Among 9 crystals of space group P6_3/mmc, I look for one with an elastic constant C12 of 184.00 GPa, within 6.00 GPa, calculating one candidate at a time with MACE-MPA-0 in MACE 0.3.16.

The mean nearest-neighbour distance of each candidate is known from earlier calculations and appears in the table below.

```
candidate  mean nearest-neighbour distance (Å)
Ti2Al3C4                                2.0427
ScInO3                                  2.0998
YTaN2                                   2.2646
Al3Ge                                   2.8391
SrAlSn                                  2.9469
Hf4Al3C6                                2.1584
Sr3BAsO3                                2.0648
InPb2N                                  2.7757
Na2AgSn                                 3.0525
```

The choice follows a trend from earlier results for crystals of space group P6_3/mmc: a larger mean nearest-neighbour distance mostly comes with a lower elastic constant C12.

First comes InPb2N. Its elastic constant C12 is 29.60 GPa. The result falls short, so a crystal with a smaller mean nearest-neighbour distance comes next. For Ti2Al3C4 (2.0427 Å) I get 182.49 GPa. This meets the target 184.00 GPa within the tolerance, and the search ends with this crystal.